Which of 9 crystals that contain zinc has a mean nearest-neighbour distance of 2.736 Å, within 0.020 Å? The mean nearest-neighbour distance was calculated with revTPSS in VASP 6.6.1, one candidate at a time. For each candidate the mean atomic mass is already known. It is listed here.

| candidate | mean atomic mass (u) |
|---|---|
| Zn3Ni3Au2 (P-4m2) | 95.77 |
| Sr2ZnTeO6 (Fm-3m) | 46.42 |
| CaZn2P2 (P-3m1) | 46.56 |
| MgZn2O3 (R3) | 33.84 |
| ZnAgSb (half-Heusler) | 98.34 |
| SrZnCuGe2 (I-4m2) | 72.36 |
| Ba2ZnTeO6 (Fm-3m) | 56.36 |
| SrZn2P2 (P-3m1) | 56.07 |
| MgZnSe2 (P3m1) | 61.91 |

Among crystals that contain zinc, a higher mean atomic mass has mostly gone with a larger mean nearest-neighbour distance in earlier results, and the search uses this. The first candidate is Zn3Ni3Au2, whose mean nearest-neighbour distance comes out at 2.597 Å. Below the target, so the search turns to a higher mean atomic mass. For ZnAgSb, with a mean atomic mass of 98.34 u, the result is 2.739 Å. This crystal is the one we were looking for, so the search stops here.